Problem: at which share of Te replaced by Se does the mean nearest-neighbour distance of ZnCdTe2 (P-4m2) reach 2.60 Å, within 0.01 Å? We answer this with calculations using MACE-MPA-0+D3(BJ) in MACE 0.3.16. Only the settings 0, 25, 50, 75 and 100 % are available for the calculations.

The first run is at 75 %. It gives 2.54 Å. The value falls short of the target. We do not yet know the direction of change, so a second run is made at 50 %. The result is 2.58 Å.

That step was in the right direction, but too short. The next run is at 25 %. It yields 2.60 Å. We are done. The setting 25 % gives 2.60 Å, which meets the target of 2.60 Å. In total we needed three runs.